### Lattice parameter b of CoWP (Pnma) as a function of pressure

At which pressure does the lattice parameter b of CoWP (Pnma) reach 3.738 Å, within 0.003 Å? Calculations with PBE in VASP answer this. Values are available at 0, 3, 6 and 12 GPa. Other settings have no entries.

At 0 GPa, the first run gives 3.754 Å. The current value is too high. The next setting is 3 GPa, because pressure usually shortens the lattice parameters. The result is 3.737 Å. This matches the target of 3.738 Å within the tolerance. The search stops after two runs. By interpolation between the runs, the value 3.738 Å lies at about 2.82 GPa.